**Screening crystals with the rock-salt structure that contain nitrogen by lattice parameter a**

Which of 8 crystals with the rock-salt structure that contain nitrogen has a lattice parameter a of 4.225 Å, within 0.020 Å? We calculate the lattice parameter a with optB86b-vdW in VASP 6.6.1, one candidate at a time.

The mean atomic mass is known for all candidates. The table collects it.

```
candidate  mean atomic mass (u)
InN                       64.41
YN                        51.46
ZrN                       52.62
MoN                       54.98
AlN                       20.49
CrN                       33.00
HfN                       96.25
ScN                       29.48
```

For crystals with the rock-salt structure that contain nitrogen, earlier results link a higher mean atomic mass to a larger lattice parameter a in most cases. We let this steer the search.

We begin the search with ZrN and obtain 4.578 Å. That is too high, so we turn to a crystal with a lower mean atomic mass: ScN, with 29.48 u. It gives 4.492 Å. The value is too high. Next comes AlN, whose mean atomic mass of 20.49 u is lower, and it gives 4.057 Å. After three runs, we stop the search. The rule and the results point to a mean atomic mass between 20.49 u and 29.48 u, and no candidate we have not yet tried lies in that window. AlN comes closest, with 4.057 Å.